My question here is which of 10 crystals that contain aluminium reaches an estimated Vickers hardness of 14.0 GPa, with a tolerance of 0.4 GPa. I answered it by calculating candidates one after another with PET-OMat-S in UPET 0.3.1.

From earlier calculations, the formation energy of each candidate is already known. I list these values in the following table.

```
candidate,formation energy (eV/atom)
Al2GaBN4 (I-4),-1.00
AlGa2In2N5 (I-4m2),-0.43
Al4GaInAs6 (C222),-0.41
Al2AsP (P-4m2),-0.55
Al2InSbAs2 (Imm2),-0.28
Al2GaIn5Sb2P6 (Fmm2),-0.26
AlGaInSb3 (P3m1),-0.11
Al3GaIn4As8 (I-4m2),-0.32
Al2B3Sb5 (R3m),0.34
Al5In2N7 (I-4m2),-0.97
```

To choose among the candidates, I rely on a trend seen in earlier results for crystals that contain aluminium: where the formation energy is higher, the estimated Vickers hardness is mostly lower. I began with Al2B3Sb5, for which the estimated Vickers hardness comes out as 5.5 GPa. Since the value falls short of the target, the next candidate should have a lower formation energy. I chose Al2GaIn5Sb2P6 (-0.26 eV/atom) and obtained 4.5 GPa. With Al2GaIn5Sb2P6 the value went the wrong way, against the expected tendency. Clearly the formation energy does not settle the matter alone, and the search goes on. As the value is too low, I went on to Al2GaBN4, whose formation energy of -1.00 eV/atom is lower. The calculation gives 22.0 GPa. From the last two results, a linear estimate gives a formation energy of about -0.66 eV/atom for the target. The candidate left with the closest formation energy is Al2AsP (-0.55 eV/atom), and it gives 6.4 GPa. The result is below the target. Moving to a lower formation energy, I took Al5In2N7, at -0.97 eV/atom, which gives 14.1 GPa. I stop here, since this crystal meets the target of 14.0 GPa.